Calculations with HSE06@PBE in GPAW determine the biaxial strain in the (001) plane that brings the band gap of Zr3HfO8 (P-4m2) to 5.772 eV within 0.030 eV. Geometries come from a relaxation with PBEsol. The available settings are limited to -2, -1, 0, +1 and +2 %.

First run at -2 % gives 6.278 eV. The first run used the extreme setting, and its value was too high, so only settings on one side remain. Next is 0 %, giving 6.171 eV.

Right direction, not far enough. Next +1 %: 5.974 eV. By a straight line through the last two runs, the target lies at about +2.0 %. Run at +2 %, the nearest available: 5.759 eV. That matches 5.772 eV within tolerance, and the search stops here, after four runs.